Calculations with PBE in Quantum ESPRESSO 7.5 are used to search 9 films with (11-20) faces. The target is an ionisation energy of 5.0 eV, with a tolerance of 0.1 eV. One candidate is calculated at a time. Each candidate's band gap is available from earlier calculations. These values appear in the table that follows.

<table>
<tr><th>candidate</th><th>crystal structure</th><th>film</th><th>band gap (eV)</th></tr>
<tr><td>Ca2NF(11-20)</td><td>R-3m</td><td>5.3 Å</td><td>0.37</td></tr>
<tr><td>GaAlN2(11-20)</td><td>R3m</td><td>9.5 Å</td><td>1.95</td></tr>
<tr><td>SrPbF4(11-20)</td><td>R-3m</td><td>4.2 Å</td><td>5.19</td></tr>
<tr><td>Sc2SeC(11-20)</td><td>P3m1</td><td>7.6 Å</td><td>1.21</td></tr>
<tr><td>Al2CS(11-20)</td><td>R-3m</td><td>6.4 Å</td><td>0.47</td></tr>
<tr><td>GaInSb2(11-20)</td><td>R3m</td><td>4.5 Å</td><td>1.01</td></tr>
<tr><td>Zn4CdTe2S3(11-20)</td><td>R3m</td><td>4.1 Å</td><td>2.50</td></tr>
<tr><td>MgHg4S5(11-20)</td><td>R3m</td><td>6.3 Å</td><td>1.13</td></tr>
<tr><td>Mg5Se2S3(11-20)</td><td>R3m</td><td>6.2 Å</td><td>2.87</td></tr>
</table>

We draw on earlier results for films with (11-20) faces. In these, a larger band gap usually comes with a higher ionisation energy. The search is guided accordingly.

We begin with Zn4CdTe2S3(11-20). The result is 5.8 eV. The result lies above the target. We therefore turn to a crystal with a smaller band gap: MgHg4S5(11-20), at 1.13 eV. Its value is 5.7 eV. The value is too high. A smaller band gap is called for, so Al2CS(11-20) comes next (0.47 eV). The result is 4.7 eV. The result lies below the target. We therefore turn to a crystal with a larger band gap: GaInSb2(11-20), at 1.01 eV. Its value is 4.8 eV. The search ends here without a match. The results so far, together with the rule that guided the search, place the wanted crystal at a band gap between 1.01 eV and 1.13 eV. None of the untried candidates lies in that range. The closest result was that of GaInSb2(11-20), at 4.8 eV.